# The strain along [11-20] under uniaxial stress that gives MgSnO3 (R32) a chosen uniaxial stress

The task is to find a strain along [11-20] under uniaxial stress for MgSnO3 (R32). At that strain along [11-20] under uniaxial stress, the uniaxial stress should be 2.3 GPa, within 0.5 GPa. Calculations with rigid-ion Morse in LAMMPS 22 Jul 2025 answer this. The settings at which a calculation may be performed are restricted to -2.4, -1.2, +1.2 and +2.4 %.

The first run is at −2.4 %. It gives −4.6 GPa. So far the result was too low. It is known that more stretching needs more tensile stress. That pointed to −1.2 % as the next setting. The run gave −2.3 GPa.

The last two runs give a straight line. That line hits the target at roughly +1.2 %. So the next run is at +1.2 %. It yields 2.3 GPa. This is within the tolerance. The search ends here.